Selecting from crystals of space group P3m1 by elastic constant C13

Which of 12 crystals of space group P3m1 reaches an elastic constant C13 of 41.5 GPa, within 1.0 GPa? Each candidate is calculated in turn with PBE+D4 in CP2K.

The following table gives, for each candidate, the mean nearest-neighbour distance obtained in earlier calculations.

```
candidate   mean nearest-neighbour distance (Å)
In3SbP2                                  2.6018
Al2GaAs3                                 2.4553
Zn3HgSe2S2                               2.4176
Al2SbAs                                  2.5186
GaInN2                                   2.0071
InBPN                                    1.8198
AlIn2Sb2P                                2.5958
AlIn2AsP2                                2.4957
AlBBiAs                                  2.2606
In4TeSe2S                                2.6869
Al4TeSe2S                                2.4744
Al2InAs3                                 2.4815
```

For crystals of space group P3m1, earlier results show that a larger mean nearest-neighbour distance mostly goes with a lower elastic constant C13, and this guides the choice.

1. The calculation for Al2GaAs3, taken first, yields 36.2 GPa.
2. The result is too low, which points to a smaller mean nearest-neighbour distance. The next candidate is therefore Zn3HgSe2S2, with a mean nearest-neighbour distance of 2.4176 Å, and it gives 41.6 GPa.

This is the crystal in question, and no further candidates need be examined.